# Finding the biaxial strain in the (001) plane that gives Pt3W (I4/mmm) a chosen density of states near the Fermi level

Suppose we need the density of states near the Fermi level of Pt3W (I4/mmm) to be 0.533 states/eV per atom, within 0.006 states/eV per atom. We find the biaxial strain in the (001) plane that achieves this by calculating with r2SCAN in the unnamed plane-wave code at one setting after another. Keep in mind that the search is limited to the settings -2.25, -1.5, -0.75 and 0 %, because runs can only be carried out at these.

A first run at -0.75 % returns 0.615 states/eV per atom. The value is too high so far. Since one result says nothing about the direction, we try a second setting, 0 %, and obtain 0.647 states/eV per atom. A linear estimate from the last two runs puts the target at roughly -2.67 %. The nearest setting available is -2.25 %, and the run there yields 0.536 states/eV per atom. This meets the target within the tolerance, and the search stops here. All together, three runs were made.

For reference, all of these runs are collected in the following table, in the order they were carried out.

```
strain (%)  DOS within 0.2 eV of the Fermi level (states/eV per atom)
-0.75                                                           0.615
0                                                               0.647
-2.25                                                           0.536
```